This search goes through 10 crystals of two elements looking for a Young's modulus of 28.8 GPa within 6.0 GPa. The Young's modulus of each candidate comes from a separate SevenNet-l3i5 calculation in SevenNet. From earlier calculations, the mean nearest-neighbour distance of every candidate is already known:

| candidate | mean nearest-neighbour distance (Å) |
|---|---|
| CuRu3 (R-3m) | 2.6813 |
| Co12W (Im-3) | 2.3890 |
| InSb (zinc blende) | 2.8774 |
| RuRe5 (P-62m) | 2.7485 |
| HfC (rock salt) | 2.3253 |
| CoAg (WC type) | 2.7119 |
| VZn3 (Cu3Au type) | 2.7100 |
| Zr3As4 (I-43d) | 2.8266 |
| MnSi2 (I4/mcm) | 2.3473 |
| CdSe (rock salt) | 2.8747 |

Previous results for crystals of two elements show Young's modulus mostly decreasing as mean nearest-neighbour distance increases, so the candidates are chosen with that in mind.

Our first calculation is for MnSi2, with a result of 175.9 GPa.

We need to come down, so we try CuRu3, whose mean nearest-neighbour distance of 2.6813 Å is larger. The calculation gives 218.0 GPa.

For CuRu3, the value went the wrong way despite the rule of thumb. The mean nearest-neighbour distance does not tell the whole story. We need to come down, so we try InSb, whose mean nearest-neighbour distance of 2.8774 Å is larger. The calculation gives 32.3 GPa.

Since the value is within the tolerance, this is the crystal the search was meant to find.